One at a time, 17 point defects in crystals that contain lithium are calculated with r2SCAN in VASP until one shows a substitution energy of 4.0 eV, within 0.3 eV.

For each candidate, earlier calculations give the change in volume per atom shown in the table.

| candidate | crystal structure | defect | change in volume (%) |
|---|---|---|---|
| Li2GeO3 | Cmc2_1 | Si-doped, cell of 36 atoms | -1.262 |
| Li3AlGa2O6 | C2/m | Zn-doped, cell of 48 atoms | 2.776 |
| LiInSe2 | I4_1/amd | Sb-doped, cell of 32 atoms | 1.663 |
| Li5Tl2 | R-3m | Cd-doped, cell of 28 atoms | -0.243 |
| Ba3LiN | P6_3/mmc | Al-doped, cell of 30 atoms | -3.179 |
| LiIO3 | P6_3 | W-doped, cell of 30 atoms | -1.739 |
| Li3PO4 | Pmn2_1 | S-doped, cell of 32 atoms | 5.771 |
| Li2CuP | P6_3/mmc | Cd-doped, cell of 32 atoms | 1.649 |
| Li3ClO | Pm-3m | F-doped, cell of 40 atoms | 2.783 |
| LiBi | P4/mmm | Sn-doped, cell of 32 atoms | -0.525 |
| Li2CdPb | Heusler | Hg-doped, cell of 32 atoms | -0.257 |
| Li3AsO4 | Pmn2_1 | Cl-doped, cell of 32 atoms | 5.651 |
| LiMoC2 | R-3m | W-doped, cell of 28 atoms | 0.127 |
| LiSc2Pt | Heusler | Y-doped, cell of 32 atoms | 1.424 |
| LiTaO3 | R3c | Pd-doped, cell of 40 atoms | 2.331 |
| Li2InNi | F-43m | Ag-doped, cell of 32 atoms | 0.325 |
| Li2TaNbO6 | R3 | Ni-doped, cell of 40 atoms | 0.501 |

The choice is guided by earlier results for point defects in crystals that contain lithium: in these, a larger change in volume per atom mostly comes with a higher substitution energy.

First comes F-doped Li3ClO, with a substitution energy of 2.4 eV. The value falls short, so the choice falls on a larger change in volume per atom: Cl-doped Li3AsO4 (5.651 %) yields 3.6 eV. Too low a result calls for a larger change in volume per atom, and S-doped Li3PO4, with 5.771 %, gives 4.0 eV. The crystal thus meets the target within the tolerance, and the search ended.